Among 13 crystals that contain silicon, the crystal with a density of 3.40 g/cm³, within 0.20 g/cm³, was searched for by calculating candidates individually with PBEsol in VASP. The following table gives the known mean atomic mass of each candidate.

| candidate | structure | mean atomic mass (u) |
|---|---|---|
| NaLiCdSiO4 | Pmm2 | 29 |
| Pd2SiGe | P4mm | 78 |
| Si10Ge5Sn | P1 | 48 |
| MnNi2Si | Heusler | 50 |
| Ti2SiC | R-3m | 34 |
| SiSn2C | P2_1/m | 69 |
| TiTaSi | Ima2 | 86 |
| Si5Ge3 | Amm2 | 45 |
| Zn3Si2GeP6 | C2 | 43 |
| CdAg2SiSe4 | I-4 | 84 |
| WSiO5 | Pm | 42 |
| Ce4Fe2IrRuSi4 | I-42m | 90 |
| Sc2Si3N4O3 | P-42_1m | 23 |

For crystals that contain silicon, previous calculations indicate that those with a higher mean atomic mass mostly also have a higher density, and the next candidate was chosen on this basis.

The initial candidate was TiTaSi, whose density came out at 9.23 g/cm³. The result lies above the target. The next candidate, Sc2Si3N4O3, has a lower mean atomic mass (23 u) and gave 3.54 g/cm³. As the value lies within the tolerance, this is the crystal sought, found after two runs.